# Search over biaxial strain in the (110) plane for a given density in Fe4SbAs (P4mm)

Calculations with PBEsol in VASP serve to determine the biaxial strain in the (110) plane at which Fe4SbAs (P4mm) reaches a density of 8.708 g/cm³, within 0.008 g/cm³. The accessible settings are limited to -3.6, -2.4, -1.2 and 0 %, and no intermediate values can be run.

Starting at 0 %, the result is 8.549 g/cm³. It is known that stretching a crystal usually lowers its density. With the current value too low, the search moves to -2.4 %, and the run returns 8.713 g/cm³. The search is complete, since this value is within the tolerance.